**Finding the biaxial strain in the (100) plane at which Rb4HCl3 (P4/mmm) reaches a target maximum zone-centre phonon frequency without LO shift**

The task is to bring the maximum zone-centre phonon frequency without LO shift of Rb4HCl3 (P4/mmm) to 548 cm⁻¹, within 2 cm⁻¹, by changing the biaxial strain in the (100) plane. Each run is a PBEsol calculation in Quantum ESPRESSO. The choice is limited to -1.5, -1, -0.5 and 0 %. A run at a setting in between is not possible.

We begin with 0 % and obtain 536 cm⁻¹. The first setting lies at the end of the range. Its value is too low. So the search continues on the one side that is left, with −0.5 %. This gives 547 cm⁻¹. This is close enough to 548 cm⁻¹. The search ends after two runs.